## Biaxial strain in the (001) plane as a means to set the mean nearest-neighbour distance of PdPtSi2 (Pmn2_1)

Using VASP 6.6.1 with LDA, we search for the biaxial strain in the (001) plane that brings the mean nearest-neighbour distance of PdPtSi2 (Pmn2_1) to 2.4124 Å within 0.0010 Å. The accessible settings are restricted to -3, -2, -1 and 0 %.

Starting at 0 % gives 2.4146 Å. With the value too high, the next step follows from physics: stretching a crystal usually moves its atoms apart. Hence -1 %, giving 2.4091 Å. Settings -1 % and 0 % are neighbours whose results enclose the target of 2.4124 Å. Neither is within tolerance, so no setting qualifies. The closest result, 2.4146 Å, comes from 0 %. A linear estimate places the target at about -0.4 %.